Using Quantum ESPRESSO with PBEsol, we search for the pressure at which SiC (zinc blende) has a volume per atom of 10.134 Å³, to within 0.030 Å³. Runs can be done at 0, 5, 10 and 15 GPa, but not at any setting in between or beyond.

The search begins at 0 GPa, with a result of 10.336 Å³.

The current result is too high. Given that pressure lowers the volume per atom, the setting 5 GPa is the sensible next step, and it yields 10.115 Å³.

This lies within the tolerance, and we stop here after two runs.

Between the runs, an interpolated estimate for exactly 10.134 Å³ is about 4.57 GPa.